Here the aim is to find, among 14 crystals that contain cobalt, one with a density of 8.55 g/cm³, within 0.30 g/cm³. The calculations use PBEsol in Quantum ESPRESSO and cover one candidate at a time.

The mean atomic mass is already known for all candidates. It is given in the table below.

```
candidate           mean atomic mass (u)
Co2Ir (I4/mcm)                    103.36
Fe8Co3Ni (Pm-3m)                   56.85
NaLiAlCoO4 (Cm)                    22.48
Co2GeSeS2 (P2_1)                   55.60
Co3PdPt2 (P4/mmm)                 112.23
CoCu (CsCl type)                   61.24
CoNiSi4 (P4/mmm)                   38.33
Co3Ge2S2 (R-3m)                    55.17
MnCo2Pt (Pmmm)                     91.97
TiCoPtRu (Pmmm)                   100.74
MnFe2Co3Ni2 (Pmmm)                 57.60
FeCo (Cmmm)                        57.39
Fe3Co3Pd (R3)                      64.39
AlCo (Cm)                          42.96
```

For crystals that contain cobalt, a higher mean atomic mass mostly goes with a higher density. The search uses this as a guide.

First, Fe8Co3Ni is calculated. The result is 7.23 g/cm³. The result is too low. The next candidate is Fe3Co3Pd, with a higher mean atomic mass of 64.39 u. It gives 9.29 g/cm³. On a straight line through the last two points, the target lies at a mean atomic mass of about 61.68 u. CoCu, with 61.24 u, is nearest among those left. Its result is 9.38 g/cm³. Against the rule of thumb, CoCu moved the result away from the target. So the mean atomic mass is only a rough guide. The search goes on. To bring the value down, I picked FeCo, with a lower mean atomic mass (57.39 u), and got 8.71 g/cm³. The value is close enough to 8.55 g/cm³. This crystal is therefore the answer.